Calculations with r2SCAN+D3(BJ)-ATM in the unnamed plane-wave code determine the shear strain between [110] and [001] at which ZnS (zinc blende) has a mean nearest-neighbour distance of 2.3193 Å, to within 0.0009 Å. The available settings are limited to 0, +2.25, +4.5 and +6.75 %.

The first run, at 0 %, gives 2.3250 Å. Run one sat at the edge of the available settings and came out too high. With one side left to search, +4.5 % is next. Result: 2.3132 Å.

The last two runs, joined by a straight line, put the target near +2.2 %. The run at +2.25 %, the closest setting available, gives 2.3188 Å. The result lies within tolerance. Total: three runs.